## Finding a crystal with a given electron affinity among films with (001) faces

Goal: an electron affinity of 3.5 eV (tolerance 0.1 eV) among 14 films with (001) faces. Method: PBEsol in Quantum ESPRESSO, one candidate per run.

For each candidate, the band gap from earlier calculations is as follows.

```
candidate,crystal structure,film,band gap (eV)
Ge(001),diamond,"10.0 Å, H-capped",1.04
KCl(001),rock salt,12.4 Å,5.03
ZrO2(001),Pnma,9.7 Å,3.43
TiO2(001),I4_1/amd,4.8 Å,1.84
ScGaN2(001),Fd-3m,6.5 Å,1.42
LiCl(001),rock salt,12.7 Å,5.93
NaBH4(001),P4_2/nmc,11.6 Å,5.79
BeO(001),P4_2/mnm,13.4 Å,5.53
Hf3Se2O4(001),–,"8 Å, Se at the surface",0.95
Zr3Ge2O10(001),–,"8 Å, Ge at the surface",2.60
HfTiO4(001),P2/c,5.0 Å,2.89
PbTe(001),rock salt,9.6 Å,0.75
CsReO4(001),I4_1/amd,14.7 Å,4.22
Li2PtF6(001),P4_2/mnm,13.7 Å,2.30
```

Among films with (001) faces, earlier results indicate that a larger band gap usually comes with a smaller electron affinity. This tells me which candidate to try.

I began with Hf3Se2O4(001), whose electron affinity I calculated as 4.9 eV. To bring the value down, I picked HfTiO4(001), with a larger band gap (2.89 eV), and got 3.2 eV. From a straight line through the last two results, the target lies at a band gap of about 2.55 eV. The run for Zr3Ge2O10(001), the nearest remaining candidate at 2.60 eV, gave 4.4 eV. The search closes without a match. Judging by the guiding rule and what I have computed so far, the band gap of the wanted crystal should be between 2.60 eV and 2.89 eV. Among the candidates I have not yet tried, none lies in this window. The nearest value I obtained was HfTiO4(001)'s, at 3.2 eV.